Locating the pressure at which ZrNb3Al2C2 (P3m1) attains a given density

The aim was to find the pressure for which ZrNb3Al2C2 (P3m1) has a density of 6.34 g/cm³, to a tolerance of 0.01 g/cm³. Calculations were carried out with r2SCAN in VASP. Runs are available at 0, 1.5, 3 and 6 GPa and at no other settings.

The first calculation, at 0 GPa, gave 6.14 g/cm³. The value obtained so far was too low. Since pressure raises the density, the next run used 1.5 GPa, which gave 6.19 g/cm³. A straight line through the last two points reaches the target at about 6.0 GPa. The nearest available setting is 6 GPa, which gave 6.34 g/cm³. With this value inside the tolerance, the search was concluded.